Target: a mean nearest-neighbour distance of 1.906 Å for HfTiO4 (Pnc2), within 0.002 Å. The biaxial strain in the (001) plane is varied in PBE runs with VASP 6.6.1. Settings are limited to -2.4, -1.2, 0, +1.2 and +2.4 %.

First run at 0 %: 1.924 Å. Because stretching a crystal usually moves its atoms apart, a value that is too high points to -1.2 % as the next setting. It gives 1.914 Å.

A straight line through the last two runs reaches the target at about -2.2 %. The nearest available setting, -2.4 %, gives 1.906 Å. The result is within tolerance, which ends the search after three runs.